This section concerns the thickness of a film with (001) faces needed for the mean nearest-neighbour distance of YP (rock salt) to reach 2.763 Å, within a tolerance of 0.001 Å. I ran PBEsol calculations in GPAW 26.7.0 at successive settings. Calculations can be carried out only at the following settings: 8.4, 11.2, 14 and 16.8 Å.

My first run used 8.4 Å and gave a value of 2.760 Å.

My first run, at an end of the range of settings, fell short of the target. With every remaining setting on one side of it, I continued with 14 Å and obtained 2.768 Å.

Because the target lies between what I obtained at 8.4 Å and at 14 Å, the intermediate setting 11.2 Å came next, giving 2.763 Å.

This is close enough to 2.763 Å to fall within the tolerance, so no further runs were needed.